Adjusting strain along [111] under uniaxial stress to reach a chosen maximum zone-centre phonon frequency without LO shift in HfNF (half-Heusler)

The task was to determine at which strain along [111] under uniaxial stress HfNF (half-Heusler) has a maximum zone-centre phonon frequency without LO shift of 558 cm⁻¹ to within 1 cm⁻¹. I answered it with PBEsol runs in VASP. Only the settings -3.6, -2.4, -1.2 and 0 % are open to me for calculations.

The first run, at 0 %, gave 550 cm⁻¹. I started at the end of the available range and got a value that was too low. That leaves only the settings on one side, and I continued with -2.4 %, which gave 565 cm⁻¹. From a straight line through the last two runs I expected the target near -1.3 %. The run at -1.2 %, the nearest setting, gave 557 cm⁻¹. The result lies within the tolerance of the target, so no further runs are needed.

I summarize the runs in the table that follows, keeping the order in which they were run.

| strain (%) | max. phonon at Γ, no LO shift (cm⁻¹) |
|---|---|
| 0 | 550 |
| -2.4 | 565 |
| -1.2 | 557 |